### Reaching a target mean nearest-neighbour distance in Sb2TeSeS (R3m) by adjusting the biaxial strain in the (0001) plane

We seek the biaxial strain in the (0001) plane at which Sb2TeSeS (R3m) has a mean nearest-neighbour distance of 2.856 Å, to within 0.001 Å. The answer comes from PET-MAD-S 1.6+D3(BJ) calculations run in UPET 0.3.1. Calculations are available only at -0.75, 0, +0.75 and +1.5 %.

A first run at 0 % gives 2.849 Å. Because stretching a crystal usually moves its atoms apart, the search can respond to a value that is too low in a definite way. It continues with +1.5 %. That run gives 2.862 Å. A straight line through the last two runs reaches the target at about +0.81 %. The nearest available setting is +0.75 %, which gives 2.855 Å. With this value the target is reached within the tolerance. The search is complete.